**Screening crystals of space group R3m for a target band gap**

The search looks among 9 crystals of space group R3m for one with a band gap of 3.78 eV, to within 0.08 eV. Candidates are calculated one after the other with r2SCAN+D3(BJ) in GPAW 26.7.0. The calculations start from structures that had already been relaxed with PBEsol. The candidates and their known mean atomic mass are as follows:

| candidate | mean atomic mass (u) |
|---|---|
| Mg2AsI | 62.61 |
| MgAl3GaCdO8 | 29.67 |
| SiGe4SnN8 | 39.24 |
| AlBSbN | 43.39 |
| SiGeSn2 | 84.53 |
| Ge2SnN4 | 45.71 |
| GaInSb2 | 107.02 |
| MgZnTe2 | 86.22 |
| Ga2AsP | 61.34 |

The choice is guided by a trend seen in earlier results for crystals of space group R3m: those with a higher mean atomic mass mostly show a smaller band gap. The first candidate is Mg2AsI, with a band gap of 1.29 eV. Since the value is too low, the search turns to a lower mean atomic mass, choosing SiGe4SnN8 (39.24 u). It gives 2.00 eV. Too low, so MgAl3GaCdO8 is tried next, with a lower mean atomic mass of 29.67 u. Its result is 3.82 eV. This crystal is the one that was looked for, so the search ends after three runs.